### Finding a match for a given Debye temperature in crystals with the half-Heusler structure

This memo tracks a search over 13 crystals with the half-Heusler structure. Target Debye temperature: 238.20 K, within 10.00 K. Runs use PET-OMAD-S in UPET 0.3.1, one crystal at a time. Earlier runs already give the mean nearest-neighbour distance for all candidates. See the table.

\begin{tabular}{lr}
\hline
candidate & mean nearest-neighbour distance (Å) \\
\hline
RuMoSi & 2.49 \\
YZnPb & 2.88 \\
ZrPtSi & 2.63 \\
TiCoSb & 2.52 \\
TiPtSi & 2.53 \\
LuPtSb & 2.80 \\
TiInAu & 2.71 \\
TiNiGe & 2.42 \\
ScAuGe & 2.68 \\
TiPtGe & 2.56 \\
TiPtSn & 2.66 \\
MgAgSb & 2.80 \\
LiAlSi & 2.55 \\
\hline
\end{tabular}

Earlier results for crystals with the half-Heusler structure show that a larger mean nearest-neighbour distance mostly goes with a lower Debye temperature. This guides the choice.

Run 1 is TiPtSn. The Debye temperature comes out at 286.82 K.

Too high, so we look for a larger mean nearest-neighbour distance. TiInAu has 2.71 Å. It gives 281.40 K.

Above target. Next candidate: LuPtSb, whose mean nearest-neighbour distance is larger at 2.80 Å. Result: 235.92 K.

At 235.92 K, LuPtSb is close enough to 238.20 K. The search ends after three runs.